We look for the pressure that brings the lattice parameter c of Si3N4 (P6_3/m) to 2.915 Å (tolerance 0.002 Å), using PBE in the unnamed code. Runs are possible only at 0, 3, 6 and 9 GPa.

A run at 0 GPa opens the search with 2.927 Å. The value so far is too high. Since pressure usually shortens the lattice parameters, the next run uses 3 GPa. It gives 2.915 Å. This lies within the tolerance, so the search ends after two runs.